Screening crystals that contain sulfur by longitudinal speed of sound

The task: find, among 12 crystals that contain sulfur, a crystal whose longitudinal speed of sound is 4.30 km/s, within 0.08 km/s. Each candidate gets its own MACE-MPA-0 calculation in MACE.

Previous calculations supply the volume per atom for all candidates, which the table shows.

| candidate | structure | volume per atom (Å³) |
|---|---|---|
| SrHf2PbS6 | Amm2 | 23.81 |
| Cd4SO3 | Pm-3m | 15.33 |
| AlGaS3 | Cm | 19.58 |
| Al4FeHgS8 | F-43m | 19.04 |
| Ni4Sb3S5 | R3 | 17.08 |
| Sn3PbS4 | R-3m | 25.64 |
| FeBiSO2 | P4mm | 16.79 |
| Sn4Te2SeS5 | Cm | 27.11 |
| MgZnCd2SO3 | Pm | 17.12 |
| MgCuSeS | P3m1 | 22.41 |
| Rb2Y2S3O | Pm | 25.66 |
| MgZnS2 | P-4m2 | 21.66 |

The choice follows a trend seen in earlier results for crystals that contain sulfur. Those with a larger volume per atom mostly have a lower longitudinal speed of sound. First we calculate Al4FeHgS8, which gives a longitudinal speed of sound of 5.77 km/s. Since the value lies above the target, we move to a larger volume per atom and take Rb2Y2S3O, at 25.66 Å³. It yields 4.35 km/s. This crystal meets the requirement, and we end the search.